The task is to find, among 11 crystals of four elements, a crystal with a volume per atom of 18.56 Å³, to within 0.60 Å³. Each candidate is calculated separately with PBE in CP2K 2026.2. The mean atomic mass is already known for every candidate. It is listed below.

```
candidate           mean atomic mass (u)
AlIn3SbN3 (Pmm2)                    66.9
AlInCdO4 (R3m)                      45.5
YInPdO4 (I4mm)                      53.4
Sr6BiPN2 (Fm-3m)                    79.4
Sr2HfSnO6 (P4/m)                    56.8
LiTlSnSb2 (P-4m2)                  114.7
LiZr2AsO6 (P4/mmm)                  36.0
Sr2MgWO6 (P4/mcc)                   47.9
Na2Pt4Se3S3 (Cm)                    96.6
Ti2Mo2CN (Imm2)                     52.3
Ba2HfTiS6 (Fm-3m)                   69.3
```

In earlier results for crystals of four elements, crystals with a higher mean atomic mass mostly show a larger volume per atom. The choice of candidate follows this trend.

The search opens with Sr2HfSnO6, whose volume per atom turns out to be 13.96 Å³. Too low. To bring the value up, we move to a higher mean atomic mass. The next candidate is Ba2HfTiS6 with 69.3 u, and it gives 23.98 Å³. From the last two points, a straight line gives a mean atomic mass of about 62.5 u for the target. We pick AlIn3SbN3, whose mean atomic mass of 66.9 u is nearest, and obtain 18.77 Å³. This crystal meets the target of 18.56 Å³. The search took three runs.